### Which pressure gives GaAlN2 (Pmn2_1) the required mean nearest-neighbour distance

The task is to find the pressure at which the mean nearest-neighbour distance of GaAlN2 (Pmn2_1) reaches 1.896 Å, within 0.001 Å. PBEsol calculations in VASP provide the answer. The setup permits calculations at 0, 2, 4 and 6 GPa and at no other settings.

We start at 0 GPa and obtain 1.902 Å. The current result is too high, and pressure usually brings the atoms closer together. The search therefore tries 2 GPa next and obtains 1.896 Å. The result lies within the tolerance, which ends the search after two runs.